**Screening crystals that contain oxygen for a target minimum direct gap**

The task is to find which of 13 crystals that contain oxygen has a minimum direct gap of 4.18 eV, within 0.10 eV. The minimum direct gap is calculated for one candidate at a time with HSE06@PBE in GPAW 26.7.0. The calculations used structures previously relaxed with PBE.

Known values of the mean atomic mass are available for all candidates and are given in the following table.

| candidate | structure | mean atomic mass (u) |
|---|---|---|
| K4TaSbO6 | P3 | 46 |
| HfSi2SnO8 | C2 | 40 |
| Cs2Li2SiO4 | P-1 | 41 |
| SrZrO3 | Imma | 45 |
| Sr3MgNb2O9 | P-3m1 | 41 |
| Rb6AlTlO6 | Cm | 60 |
| HfSi2PbO8 | I-4m2 | 47 |
| MgCdGe2O4 | Pm | 43 |
| CaHClO | P6_3mc | 23 |
| Cd2SiGeO6 | R3 | 42 |
| LiSn2BiO6 | P4/mmm | 55 |
| NaLaPb2O6 | I-42m | 67 |
| Sb2AsPO10 | C2 | 36 |

The selection relies on a trend seen in earlier results for crystals that contain oxygen: a higher mean atomic mass mostly accompanies a smaller minimum direct gap.

SrZrO3 is calculated first. Its minimum direct gap is 5.57 eV. This is above the target, so a crystal with a higher mean atomic mass is taken next: LiSn2BiO6, with a mean atomic mass of 55 u. It gives 4.25 eV. The result agrees with the target of 4.18 eV within the tolerance, and this crystal is therefore the one that was sought.